Finding the biaxial strain in the (0001) plane at which GeSiC2 (R3m) reaches a target volume per atom

I looked for the biaxial strain in the (0001) plane that brings the volume per atom of GeSiC2 (R3m) to 11.8 Å³, within 0.1 Å³, using PBEsol in GPAW 26.7.0 and trying one setting after another. The settings open to us are 0, +1, +2 and +3 %, and no other values can be run.

My starting point was 0 %, and the result there was 11.6 Å³.

Since the value was too low and stretching a crystal usually gives it more volume, the sensible next step was +2 %. It gave 12.1 Å³.

From a linear estimate based on the last two runs, the target should lie near +0.8 %, so I went to the nearest available setting, +1 %, and got 11.8 Å³.

Since this lies within the tolerance, the search was complete after three runs.